Finding the biaxial strain in its plane that gives In2TeSe (single layer) a target film height

For In2TeSe (single layer), the biaxial strain in its plane is sought at which the film height comes to 5.36 Å (within 0.01 Å). Calculations with PET-OMat-S in UPET were used for this. Calculations can be carried out at -2, -1, 0, +1 and +2 % only.

A first calculation was made at 0 %, giving 5.45 Å. This is too high, and from one run the direction to go is not known, so a second run is made at −1 %. It gives 5.49 Å.

A straight line through the last two runs reaches the target at about +2.2 %. The nearest available setting is +2 %, which gives 5.37 Å. That lies within the tolerance, and no further runs were needed.